**Finding a target volume per atom in crystals of space group Pm-3m**

This search covers 11 crystals of space group Pm-3m. The target is a volume per atom of 11.8 Å³, within 0.9 Å³, and each candidate gets its own r2SCAN run in VASP.

Each candidate's mean atomic mass is given here:

| candidate | mean atomic mass (u) |
|---|---|
| Li3ClO | 14.5 |
| Zn | 65.4 |
| ScPt3Sb | 150.4 |
| YB6 | 22.0 |
| Ti3AgN | 53.1 |
| Y | 88.9 |
| As | 74.9 |
| Yb | 173.1 |
| Li | 6.9 |
| Te | 127.6 |
| Li3BrO | 23.3 |

For crystals of space group Pm-3m, those with a higher mean atomic mass mostly have a larger volume per atom. We use this to choose the next candidate.

1. We calculate Yb first and get 35.0 Å³.
2. Too high. Next is YB6, whose mean atomic mass is lower, at 22.0 u. The result is 9.8 Å³.
3. Fitting a straight line to the last two results points to about 34.0 u in mean atomic mass. Among those left, Li3BrO is nearest with 23.3 u. Its result is 12.3 Å³.

The result meets the target of 11.8 Å³, so this is our crystal.